The aim is the biaxial strain in the (0001) plane that brings the strain normal to the plane of PtRh (R-3m) to 1.3 % within 0.1 %. The calculations use PET-MAD-S 1.6 in UPET 0.3.1. Calculations are available only at -1.6, -0.8, +0.8 and +1.6 %.

The first run, at +0.8 %, gives −0.6 %. The value so far is too low. Since a crystal that is stretched in a plane usually gets thinner across it, the next run used −0.8 %, which gave 0.6 %. A straight line through the last two runs reaches the target at about −1.73 %. The nearest available setting, −1.6 %, gives 1.3 %. This result lies within the tolerance, which ends the search after three runs.